Finding a crystal with a chosen band gap among crystals of three elements

The task is to find, among 13 crystals of three elements, a crystal with a band gap of 0.981 eV give or take 0.200 eV. We work through the candidates one by one, using rMS-RPBEl in VASP. The atomic positions and cell shapes were relaxed in advance, using r2SCAN+rVV10.

For every candidate, the mean atomic mass is known in advance and listed below.

```
candidate          mean atomic mass (u)
SnHCl2 (P2_1/c)                      48
NbMoTe4 (P-6m2)                     117
MoSnTe4 (P-6m2)                     121
PtMoTe4 (P-6m2)                     134
TiMoTe4 (P-6m2)                     109
GeSnSe2 (Pmn2_1)                     87
GeSnSe2 (Pmc2_1)                     87
GeSnSe2 (P2_1/m)                     87
SiHCl2 (P2_1/c)                      25
HCCl2 (P2_1/c)                       21
PbHCl2 (P2_1/c)                      70
Ge2Sb2Te5 (P-3m1)                   114
GeSnSe2 (P2_1/c)                     87
```

We can use what earlier results tell us about crystals of three elements. In these, the ones with a higher mean atomic mass mostly have a smaller band gap, and this steers the search.

First up is GeSnSe2 (P2_1/m). Its band gap is 0.616 eV.

That is too low, so next we take a crystal with a lower mean atomic mass: PbHCl2, whose mean atomic mass is 70 u. It gives 0.933 eV.

That makes this crystal the one we wanted, and the search is done.